Maximum zone-centre phonon frequency without LO shift across crystals that contain gallium: finding a match to the target

The question is which of 9 crystals that contain gallium has a maximum zone-centre phonon frequency without LO shift of 694 cm⁻¹, within 20 cm⁻¹. The maximum zone-centre phonon frequency without LO shift is calculated for one candidate at a time with r2SCAN in the unnamed plane-wave code.

From earlier calculations, the volume per atom of each candidate is already known:

| candidate | structure | volume per atom (Å³) |
|---|---|---|
| GaIn5Sb6 | P3m1 | 34.210 |
| Ga2AsP | Cm | 21.449 |
| AlGaInSb3 | Cm | 31.026 |
| GaBi | rock salt | 26.104 |
| AlGa4InN6 | Cmmm | 9.826 |
| InGaZnO4 | R3m | 11.645 |
| Ba2NbGaO6 | P4/mmm | 13.280 |
| GaIn3P4 | P3m1 | 24.379 |
| GaIn5As6 | P3m1 | 27.570 |

Earlier results for crystals that contain gallium show that those with a larger volume per atom mostly have a lower maximum zone-centre phonon frequency without LO shift, which helps guide the choice of the next candidate.

First up is Ga2AsP, with a result of 369 cm⁻¹. As the result lies below the target, the search continues with AlGa4InN6, where the volume per atom is smaller at 9.826 Å³, and obtains 701 cm⁻¹. Since this meets the target value 694 cm⁻¹, the search is finished.